The question was which of 12 tellurium-doped crystals that contain sulfur had a substitution energy of 0.64 eV, within 0.07 eV. We calculated the substitution energy one candidate at a time, with PET-OMat-S in UPET 0.3.1. Earlier calculations gave the change in volume per atom of each candidate. The table lists them.

```
candidate	crystal structure	defect	change in volume (%)
PbS	rock salt	Te-doped, cell of 32 atoms	2.1
PdS2	Pa-3	Te-doped, cell of 24 atoms	2.9
Sn2SeS3	Imm2	Te-doped, cell of 24 atoms	1.7
CdHg2Se2S	Cmc2_1	Te-doped, cell of 36 atoms	1.9
Ag3SBr	R3	Te-doped, cell of 35 atoms	1.7
ScInS2	P6_3/mmc	Te-doped, cell of 32 atoms	3.3
In2S3	R-3c	Te-doped, cell of 40 atoms	1.9
YS	rock salt	Te-doped, cell of 32 atoms	2.6
Ni3Sn2S2	R-3m	Te-doped, cell of 28 atoms	2.2
Nb3S4	P6_3/m	Te-doped, cell of 28 atoms	3.7
PtSnS	P2_13	Te-doped, cell of 24 atoms	2.7
CdCu2GeS4	Pmn2_1	Te-doped, cell of 32 atoms	2.4
```

For tellurium-doped crystals that contain sulfur, earlier data linked change in volume per atom and substitution energy. A larger change in volume per atom mostly came with a higher substitution energy. That guided which candidate we tried.

The first candidate was Te-doped CdHg2Se2S. Its substitution energy came out as 0.28 eV.

Below the target. A crystal with a larger change in volume per atom was needed. We took Te-doped Ni3Sn2S2 (2.2 %), which gave 0.98 eV.

A linear estimate placed the target at a change in volume per atom of about 2.1 %. Among the remaining crystals, Te-doped PbS was closest at 2.1 %. It came out at 0.66 eV.

This crystal met the target of 0.64 eV. The search ended.